For SrSe (rock salt), the aim is a mean nearest-neighbour distance of 3.0662 Å, within 0.0080 Å, and the quantity to be varied is the share of Sr replaced by Ca. The calculations were carried out at the PBEsol level in Quantum ESPRESSO. Calculations are, however, available only at 0, 25, 75 and 100 %, so the answer must be drawn from these settings alone.

The first run, at 75 %, gives 2.9804 Å. To learn how the value responds, a second calculation is carried out at 0 %, the first having come out too low. It yields 3.0977 Å. On a linear estimate, the target should be met at approximately 20 %. The closest setting on offer is 25 %, and there the result is 3.0615 Å. This falls within the tolerance, and the search concludes after three runs.

The calculations just described are summarised, run by run and in the order performed, in the following table.

\begin{tabular}{lr}
\hline
share replaced (\%) & mean nearest-neighbour distance (Å) \\
\hline
75 & 2.9804 \\
0 & 3.0977 \\
25 & 3.0615 \\
\hline
\end{tabular}